For In2CoCu (P-6m2), the pressure required for a maximum atomic spin moment of 0.73 μB within 0.01 μB is located by successive PW91 runs in VASP. Crystal structures were relaxed beforehand with PBEsol. Calculations are available only at the following settings: 0, 3, 6, 9 and 12 GPa.

Starting at 6 GPa, the calculation returns 0.54 μB.
The value falls short of the target, and the direction of change is not yet known. A run at 0 GPa gives 0.72 μB.
The target of 0.73 μB is thus reached within tolerance after two runs.